For ZnCo3F8 (P2/m), the share of Co replaced by Mn giving a net spin moment per atom of 0.91 μB, within 0.03 μB, was sought. The runs used PBE+U in VASP. Before these calculations, all structures had been relaxed with PBE. Runs were available for 0, 33.3, 66.7 and 100 %, and only for these.

The run at 0 % came first and yielded 0.75 μB. The first run used a setting at one end of the range and gave a value that was too low. The search therefore moved to the only side left and tried 33.3 %, which gave 0.92 μB. The search ended here, since the result was within the tolerance. An interpolation between the runs placed exactly 0.91 μB near 31.3 %.